What we set out to find was the biaxial strain in the (001) plane that brought the Poisson's ratio of Al2AsP (P-4m2) to 0.2513 within 0.0010, using PBEsol calculations in Quantum ESPRESSO. Only the settings 0, +1.5, +3 and +4.5 % are admissible for the calculations.

The first run, at +4.5 %, gave 0.2437. That first run, at the outermost setting, gave a value that was too low. Nothing lay past it, so we went the other way to +1.5 %, and the result was 0.2610. Going by a straight line through the two latest results, the target sat at roughly +3.2 %. The closest setting on offer was +3 %, which came out at 0.2516. This result was close enough to the target of 0.2513, and the search ended after three runs.